Calculations with LDA in VASP are used to determine the biaxial strain in the (0001) plane at which the density of Si7Ge (R3m) equals 2.982 g/cm³, within 0.010 g/cm³. Runs can be performed at -4.5, -3, -1.5 and 0 %, and at no other setting.

At 0 %, the first run yields 2.784 g/cm³.
It is known that stretching a crystal usually lowers its density. As the value was too low, the search moved to -3 %, and the result was 2.917 g/cm³.
A linear estimate based on the last two runs points to about -4.5 %, and the nearest available setting, -4.5 %, yields 2.981 g/cm³.
This meets the target within the tolerance. In total, three runs were needed.